The question here is at which strain along [0001] under uniaxial stress the density of Zn2Cd2SeS3 (R3m) reaches 4.727 g/cm³, within 0.004 g/cm³. I answer it with calculations using r2SCAN in VASP. The setup allows runs at -1.5, 0, +1.5 and +3 %, with no settings in between or beyond these.

Starting at 0 %, the calculation gives 4.755 g/cm³.

The value so far is too high. Since stretching a crystal usually lowers its density, the next run moves to +3 %, which gives 4.698 g/cm³.

A straight line through the last two runs reaches the target at about +1.5 %. The nearest available setting is +1.5 %, which gives 4.727 g/cm³.

This meets the target of 4.727 g/cm³ within the tolerance, which ends the search.

Below is the full list of these runs, in the order in which they were run.

```
strain (%),density (g/cm³)
0,4.755
3,4.698
1.5,4.727
```